This search looked for the strain along [010] under uniaxial stress that brought the uniaxial stress of W2MoO9 (Cmmm) to 2.3 GPa, within 0.5 GPa, using PBE calculations in VASP. Only -1.5, -0.75, +0.75 and +1.5 % were available as settings for the runs.

The first run, at +1.5 %, gave 4.9 GPa. At this point the result was too high. It is known that more stretching needs more tensile stress, so the search moved to +0.75 %. This gave 2.5 GPa. The result matched the target of 2.3 GPa within the tolerance, and no further runs were made.